For V2CuAuSe4 (P-6m2), we searched for the pressure yielding a mean nearest-neighbour distance of 2.399 Å within 0.002 Å, with each run calculated at the SevenNet-l3i5 level in SevenNet 0.13.0. Runs can be carried out only at 0, 5, 10 and 15 GPa, with no intermediate settings.

A first calculation at 5 GPa gives a value of 2.378 Å. With the current value too low, the choice of the next setting follows from the fact that pressure usually brings the atoms closer together. Accordingly, 0 GPa is calculated next and yields 2.400 Å. The result lies close enough to 2.399 Å to fall within the tolerance, and no further runs are needed.